Task: find the biaxial strain in the (001) plane at which the mean nearest-neighbour distance of TiTaW6 (Pmmm) reaches 2.764 Å, within 0.001 Å. Calculations use EAM in LAMMPS. The available settings are limited to -0.8, 0, +0.8 and +1.6 %, and no runs are possible in between.

The first run, at 0 %, gives 2.756 Å.

The result so far is too low, and stretching a crystal usually moves its atoms apart. On that basis the search continues with +0.8 %, which returns 2.764 Å.

That meets the target of 2.764 Å within the set tolerance, so no further runs are needed.